Searching among sheets that contain copper for a given ionisation energy

Among 11 sheets that contain copper, we look for one whose ionisation energy is 5.2 eV, to within 0.1 eV. Each candidate is calculated in turn with HSE06, using VASP. The crystal structures had been relaxed beforehand with another method, PBE+D3(BJ). The table below lists the band gap of each candidate, as known from earlier calculations.

```
candidate	form	band gap (eV)
CuCl	2 layers	3.87
GaCuBr4	2 layers	1.63
Al2Cu2Bi2S3Cl8	2 layers	2.26
InCuTe2	single layer	1.77
LiCuBr2	4 layers	3.67
CuTe2Cl	2 layers	1.41
CuI	2 layers	3.08
AlCuI4	3 layers	1.48
LiHf2CuSe5	single layer	1.16
CuAuO4F2	2 layers	2.05
Cu2WS4	3 layers	2.37
```

Within sheets that contain copper, earlier results show a larger band gap mostly paired with a higher ionisation energy, and this is what guides the choice here.

1. The first candidate is GaCuBr4, whose ionisation energy comes out as 6.3 eV.
2. This is too high, so the next candidate should have a smaller band gap: LiHf2CuSe5, with a band gap of 1.16 eV. It gives 5.2 eV.

With this, the crystal that matches the target of 5.2 eV has been found.